The aim is to find the biaxial strain in the (010) plane at which the volume per atom of WMo3Se8 (Imm2) equals 20.00 Å³ to within 0.04 Å³. Calculations were performed with PBE+D3(BJ) in VASP. Calculations are available only at -0.8, 0, +0.8 and +1.6 %.

A first run was made at 0 %. It gives 19.77 Å³. The result is too low. The side of the next step is fixed by the fact that stretching a crystal usually gives it more volume, and the run at +1.6 % gave 20.28 Å³. The last two results, connected by a straight line, meet the target at about +0.72 %. At +0.8 %, the closest available setting, the result is 20.02 Å³. The deviation from the target of 20.00 Å³ is within the tolerance, and the search ends after three runs.